The aim was to find, among 15 crystals that contain zinc, one whose bulk modulus is 72.8 GPa to within 4.0 GPa. I used PET-OMAD-S in UPET 0.3.1 and calculated one candidate at a time. I start from the volumes per atom obtained in earlier calculations, which the table below gives for each candidate.

| candidate | structure | volume per atom (Å³) |
|---|---|---|
| ZnWPb2O6 | Fm-3m | 12.685 |
| ZnCuS2 | Pmc2_1 | 18.018 |
| ZnAl4Ag2Pd | Amm2 | 15.598 |
| Zn3CdTe2S2 | Cmm2 | 24.749 |
| Zn2Cd3Se3S2 | Cm | 24.285 |
| Zn3Cd3HgSe7 | R3m | 25.692 |
| ZnHgSnSe4 | I-4 | 26.743 |
| MgZnO2 | P-4m2 | 11.865 |
| Mg2Zn2CdSe5 | I-4m2 | 24.962 |
| Ca2ZnH6 | I4/mmm | 9.619 |
| ZnHg3Te2Se2 | Cm | 29.855 |
| MgZnSe2 | P4/mmm | 19.290 |
| ZnAl2Se4 | spinel | 20.979 |
| Mg3ZnW4N8 | C2/m | 9.681 |
| Na2MgZnAs2 | P-4m2 | 21.194 |

For crystals that contain zinc, earlier results indicate that a larger volume per atom mostly goes with a smaller value of bulk modulus, and I chose the candidates with this in mind. My first calculation was for ZnHg3Te2Se2. The result is 46.6 GPa. Too low, so I looked for a smaller volume per atom and took ZnHgSnSe4 (26.743 Å³). The result is 28.8 GPa. Here the result for ZnHgSnSe4 went against the rule of thumb, away from the target. Since the volume per atom does not settle it, the search continues. Since the result is too low, the next candidate has a smaller volume per atom. I chose ZnAl2Se4 (20.979 Å³), which gives 72.0 GPa. So this is the crystal that the search was meant to find, reached after three runs.